The question is which strain along [001] under uniaxial stress brings the volume per atom of YC2 (I4/mmm) to 13.113 Å³, within 0.020 Å³. Each run uses PBEsol in the unnamed plane-wave code. Available settings for runs: -3, -2, -1 and 0 %, and none in between.

Run one: 0 %, with 13.463 Å³. The value so far is too high. Since stretching a crystal usually gives it more volume, the next run uses −2 %, which gives 13.236 Å³. On a straight line through the last two points, the target lies at about −3.1 %. A run at the nearest setting, −3 %, gives 13.118 Å³. That is close enough to 13.113 Å³, within tolerance, so no further run is made.

Table of runs, in order of execution:

| strain (%) | volume per atom (Å³) |
|---|---|
| 0 | 13.463 |
| −2 | 13.236 |
| −3 | 13.118 |